Target for Si (P6_3/mmc): a volume per atom of 20.32 Å³, within 0.01 Å³. I change the strain along [1-100] under uniaxial stress and calculate each setting with PW91 in GPAW 26.7.0. For this, I am restricted to runs at -1, -0.5, 0, +0.5 and +1 %.

Run 1 at +1 %: 20.58 Å³.

So far the result is too high. I know that stretching a crystal usually gives it more volume, so the next setting to try was +0.5 %. It gave 20.52 Å³.

Drawing a straight line through the last two points puts the target near -1.17 %. At -1 %, the nearest available, the result is 20.33 Å³.

That matches 20.32 Å³ within tolerance. Done.